# Adjusting pressure to reach a chosen volume per atom in WN (WC type)

The aim of this search is to find the pressure at which the volume per atom of WN (WC type) reaches 10.14 Å³, within 0.02 Å³. Each setting is checked by a calculation with PBE in the unnamed code. Calculations are limited to a fixed set of settings, namely 0, 4, 8 and 16 GPa.

The initial run is made at 0 GPa and returns 10.34 Å³. The latest result is too high. The next setting is taken from the side indicated by the fact that pressure lowers the volume per atom, so the search proceeds to 8 GPa, where the value is 10.13 Å³.

The value is close enough to the target, and the workflow ends the search at this point. If the results are interpolated, exactly 10.14 Å³ corresponds to a setting of about 7.62 GPa.